We search 10 crystals of three elements for one with a formation energy of −1.355 eV/atom within 0.100 eV/atom, calculating the formation energy with AM05 in SIESTA for one candidate at a time. We list the known mean atomic mass of all candidates below.

```
candidate	structure	mean atomic mass (u)
BaCu2S2	I4/mmm	65.71
Cd2PCl	R-3m	72.81
CdCN2	R-3m	38.11
NbMoN2	P3m1	54.22
Zn3Sn2O5	Imm2	51.36
TiGeO4	Pmmm	30.75
InAg2Au	P-6m2	131.88
TaPbS2	P6_3/mmc	113.07
Li2HgBi	F-43m	105.86
Mg3ZnO4	P4/mmm	25.29
```

Among crystals of three elements, a higher mean atomic mass mostly goes with a higher formation energy in earlier results. We use this trend to choose the next candidate.

Starting with InAg2Au, we find a formation energy of 0.018 eV/atom. To bring the value down, we select Cd2PCl, whose mean atomic mass of 72.81 u is lower, and obtain −0.337 eV/atom. Since the result is too high, the next candidate has a lower mean atomic mass. For TiGeO4 (30.75 u), we obtain −2.414 eV/atom. The straight line through the last two results meets the target at a mean atomic mass of about 52.20 u, so Zn3Sn2O5, with 51.36 u, comes next. It gives −1.313 eV/atom. This crystal therefore matches the target of −1.355 eV/atom, and the search stops after four runs.